## Matching a target band gap within a set of crystals of space group I-42m

Using revPBE in GPAW 26.7.0, we look for a crystal with a band gap of 1.403 eV, within 0.100 eV, among 11 crystals of space group I-42m. The candidates are calculated one by one. The atomic positions and cell shapes were relaxed with PBE first.

The following table gives the known mean atomic mass for each candidate.

| candidate | mean atomic mass (u) |
|---|---|
| NaLaSn2O6 | 49.5 |
| Be3HgO4 | 36.5 |
| ZrHf2SnO8 | 57.9 |
| Zr3HfS8 | 59.1 |
| LiLaSn2O6 | 47.9 |
| Be3CdO4 | 25.4 |
| ZnBe3O4 | 19.6 |
| LaLuAl2O6 | 46.4 |
| MgBe3O4 | 14.4 |
| KLaSn2O6 | 51.1 |
| LuYAl2O6 | 41.4 |

Earlier results for crystals of space group I-42m show that those with a higher mean atomic mass mostly have a smaller band gap. We use this to guide the choice.

First we calculate Zr3HfS8 and obtain 0.917 eV. The value is too low, so we choose KLaSn2O6, which has a lower mean atomic mass of 51.1 u. The calculation gives 1.467 eV. This is within the tolerance, so this crystal is the one we were looking for.